We seek the strain along [0001] under uniaxial stress at which Si8Ge3Sn (P3m1) attains a transverse strain of -0.341 % to within 0.030 %, determining it through PBE calculations in VASP. Because runs can be performed only at -2, -1, +1 and +2 %, the discussion that follows is confined to these settings.

The opening run is made at -2 % and returns 0.347 %.

The result so far was too high, and since a crystal that is stretched in one direction usually shrinks across it, the next run used -1 %, which gave 0.168 %.

A linear estimate based on the two latest runs gives roughly +1.8 %, and the calculation at the closest available setting, +2 %, returns -0.336 %.

As this result falls within the tolerance around the target of -0.341 %, the search stopped at this point.